# The biaxial strain in the (0001) plane at which MgCdCo4O6 (P3m1) attains a specified density

For MgCdCo4O6 (P3m1), the question is which biaxial strain in the (0001) plane yields a density of 4.92 g/cm³, within 0.01 g/cm³. The answer is sought through PET-OMat-S calculations performed with UPET. Results can be obtained at 0, +0.75, +1.5 and +2.25 %. Intermediate or additional settings are not available.

The run at 0 % returns 4.97 g/cm³. At this stage the result is too high. It is known that stretching a crystal usually lowers its density. The search therefore moves to +1.5 %, where the value is 4.91 g/cm³. This lies within the tolerance, and the search ends here. Interpolation between the calculated points gives about +1.250 % for a value of exactly 4.92 g/cm³.